Selection of crystals that contain germanium by formation energy

The objective is to find, among 15 crystals that contain germanium, a crystal whose formation energy is 0.9426 eV/atom within 0.0700 eV/atom. Each candidate is calculated separately with r2SCAN in VASP.

Earlier calculations provide the volume per atom for each candidate. These values are given in the following table.

| candidate | volume per atom (Å³) |
|---|---|
| Mg2Hg2GePb3As8 (C2) | 28.48 |
| CrGe2SeS2 (Immm) | 19.27 |
| GeSe2O6 (P2_1/c) | 14.15 |
| Hf2SiGeO8 (P2/c) | 11.10 |
| PtGe (P-3m1) | 20.24 |
| Ac3Ge (P6_3/mmc) | 35.13 |
| Rh3Ge2Se2 (R-3m) | 17.05 |
| Ni4GeSn (P-6m2) | 12.62 |
| TaGe (zinc blende) | 24.65 |
| HfTi3Si3Ge (Pm) | 15.63 |
| Ge3SnO8 (P2) | 9.87 |
| Si3Ge (P-4m2) | 20.74 |
| TiCu4GeS6 (Cm) | 18.39 |
| ZrTaSiGe (Pmmm) | 17.39 |
| Si3Ge2PbN8 (Pm) | 12.12 |

Among crystals that contain germanium, a larger volume per atom has in earlier results mostly gone with a higher formation energy. The choice of candidates is guided accordingly.

The first candidate is GeSe2O6, whose formation energy comes out as -1.1614 eV/atom.

To raise the result, the next crystal has a larger volume per atom: TaGe, at 24.65 Å³. Its calculation gives 0.9831 eV/atom.

This crystal matches the target of 0.9426 eV/atom within the tolerance. The search ends after two runs.